### Strain along [001] under uniaxial stress needed to reach a target minimum direct gap for NaHO (P2_1/m)

Using GPAW with HSE06@PBE, we look for the strain along [001] under uniaxial stress at which the minimum direct gap of NaHO (P2_1/m) comes to 4.540 eV, to within 0.005 eV. Geometries come from an earlier relaxation with PBE. At settings other than -1.6, -0.8, 0, +0.8 and +1.6 %, no runs can be done.

At 0 %, the first run gives 4.581 eV. That is too high, and one run does not show which way to go, so a second run follows at -1.6 %. It gives 4.636 eV. Moving away from the target calls for a reversal: +0.8 % yields 4.562 eV. Drawing a straight line through the last two points puts the target near +1.51 %, so +1.6 % comes next and gives 4.539 eV. That meets the target of 4.540 eV: +1.6 %, with 4.539 eV, after four runs.